Target: a volume per atom of 14.23 Å³ ± 0.02 Å³ for CoP3 (Im-3), by adjusting the biaxial strain in the (111) plane. Calculations: PBE, Quantum ESPRESSO. Only the settings -0.75, 0, +0.75 and +1.5 % are available for runs.

Starting at 0 %, the result is 14.38 Å³. The value so far is too high. Since stretching a crystal usually gives it more volume, the next setting is -0.75 %, which gives 14.22 Å³. The result lies within the tolerance, and the search ends after two runs.